The biaxial strain in the (100) plane at which the density of Ga5In2Sb5As2 (Cm) reaches 5.366 g/cm³ within 0.007 g/cm³ is sought. It is determined by PET-OMat-S calculations with UPET 0.3.1. Calculations can be carried out only at -1, -0.5, 0, +0.5 and +1 %.

The calculation at +0.5 % yields 5.276 g/cm³. It is known that stretching a crystal usually lowers its density. With the current value too low, 0 % was therefore chosen next, and 5.312 g/cm³ was obtained. Continuing in the same direction, a run at −0.5 % gives 5.350 g/cm³. Not far enough yet. The next run is made further on, at −1 %, and gives 5.387 g/cm³. No setting meets the target. The target of 5.366 g/cm³ lies between the results for the neighbouring settings −1 % and −0.5 %, but neither result is within the tolerance. The closest is −0.5 %, with 5.350 g/cm³. A straight-line interpolation between the two reaches the target at about −0.72 %.